The candidates are 10 crystals of three elements. The goal is a maximum zone-centre phonon frequency without LO shift of 358 cm⁻¹, within 10 cm⁻¹. Each candidate is calculated separately with rev-vdW-DF2 in CP2K.

For each candidate, the mean nearest-neighbour distance is already known from earlier calculations. The table shows these values.

| candidate | structure | mean nearest-neighbour distance (Å) |
|---|---|---|
| Zr2Se3S | P3m1 | 2.654 |
| LiAlTe2 | R3m | 2.607 |
| AlAuTe2 | I-42d | 2.689 |
| Ba3Te2Se | P-6m2 | 3.446 |
| BaLiSb | P-6m2 | 3.076 |
| NbMoS4 | P-6m2 | 2.455 |
| LuAgO2 | R-3m | 2.125 |
| Ga3AlAs4 | P3m1 | 2.485 |
| PtWTe4 | P2/m | 2.744 |
| TaMoSe4 | P-6m2 | 2.580 |

Earlier results for crystals of three elements show that those with a larger mean nearest-neighbour distance mostly have a lower maximum zone-centre phonon frequency without LO shift. This guides the choice of candidates. The search starts with NbMoS4. The result is 436 cm⁻¹. Since the value is too high, the next crystal needs a larger mean nearest-neighbour distance. Zr2Se3S has a mean nearest-neighbour distance of 2.654 Å. Its calculated value is 309 cm⁻¹. Fitting a straight line to the last two results gives a mean nearest-neighbour distance of about 2.577 Å. Of the candidates left, TaMoSe4 is closest, with 2.580 Å. It yields 331 cm⁻¹. The target is higher than this result. The next choice is Ga3AlAs4, whose mean nearest-neighbour distance is smaller, at 2.485 Å. It gives 358 cm⁻¹. Its result matches the target of 358 cm⁻¹ within the tolerance. This crystal is the one sought.